The question is which of 10 crystals that contain vanadium reaches a formation energy of -0.7796 eV/atom within 0.0400 eV/atom. Each candidate gets its own PET-OMAD-S calculation in UPET 0.3.1.

I list the mean nearest-neighbour distance of each candidate here, as known from earlier calculations.

| candidate | mean nearest-neighbour distance (Å) |
|---|---|
| ZrVSi2 (Pmmm) | 2.64 |
| VRu (CsCl type) | 2.57 |
| V3Mo (Fm-3m) | 2.60 |
| NbVCN (P3m1) | 2.12 |
| Nb5VAs2 (P-4m2) | 2.58 |
| V2WC3 (P-62c) | 2.12 |
| HfVN2 (R-3m) | 2.14 |
| V5SiB2 (I4/mcm) | 2.17 |
| Nb3VCN3 (Pmm2) | 2.12 |
| NbV3 (Fm-3m) | 2.64 |

In earlier results for crystals that contain vanadium, the mean nearest-neighbour distance and the formation energy mostly rise together, with a larger mean nearest-neighbour distance usually meaning a higher formation energy. This guides my choice. The first run, on ZrVSi2, gives -0.4128 eV/atom. To bring the value down I go to a smaller mean nearest-neighbour distance: VRu at 2.57 Å gives -0.2254 eV/atom. With VRu the value went the wrong way, contrary to the rule of thumb. The mean nearest-neighbour distance alone does not decide it, and I go on. To bring the value down I go to a smaller mean nearest-neighbour distance: V5SiB2 at 2.17 Å gives -0.7401 eV/atom. So this is the one, found after three runs.